**On the share of Na replaced by Li required for a given band gap of NaCl (rock salt)**

This problem asks for the share of Na replaced by Li that brings the band gap of NaCl (rock salt) to 5.329 eV, within 0.070 eV. Each run is a rev-vdW-DF2 calculation in CP2K. Calculations can be carried out only at the following settings: 0, 25, 50, 75 and 100 %.

A first run is made at 100 %. It gives 6.279 eV. The first run, at the extreme setting, gave a value that was too high, which leaves only one direction open. The run at 50 % comes next and yields 5.369 eV. This result is acceptable within the tolerance, which ends the search.